How we set the uniaxial stress of Ru (hcp) by changing the strain along [11-20] under uniaxial stress

The question was at which strain along [11-20] under uniaxial stress the uniaxial stress of Ru (hcp) would reach 7.8 GPa, within 0.8 GPa, and we answered it with WC calculations in SIESTA. Only the settings -1.5, -0.75, +0.75 and +1.5 % are admissible for the calculations.

We started at -1.5 % and got -8.6 GPa. At this point the value was too low. We knew that more stretching needs more tensile stress, so we moved to -0.75 %, which gave -4.1 GPa. A straight line through the last two runs reached the target at about +1.23 %. The nearest setting available was +1.5 %, and it gave 7.5 GPa. So +1.5 % did it, with 7.5 GPa.